Search for ZrHf4Se10 (P-3m1): at what biaxial strain in the (0001) plane is the density equal to 7.002 g/cm³, within 0.020 g/cm³? Each run is a PBE+D3(BJ) calculation in VASP. Runs are available only at -1.2, 0, +1.2 and +2.4 %.

Run 1 at 0 % gives 7.275 g/cm³. Current value: too high. It is known that stretching a crystal usually lowers its density. That points to +2.4 %, which gives 7.008 g/cm³. This is within the tolerance. The search ends.